In this protocol the thickness of a film with (100) faces is varied until the electron affinity of SiO2 (rutile), calculated with PBEsol in Quantum ESPRESSO, matches 4.01 eV within 0.01 eV. The geometries entering the calculations had been obtained earlier by relaxation with PBE. Within the present set of calculations, the setting can take only the values 6.4, 8.5, 10.6 and 12.7 Å, and values in between are not accessible.

We begin at 8.5 Å, where the calculation yields 4.09 eV. Because the value is too high and the direction of the change is not yet known, a second calculation is carried out at 12.7 Å, giving 4.01 eV. With this value inside the tolerance, the search is complete after two runs.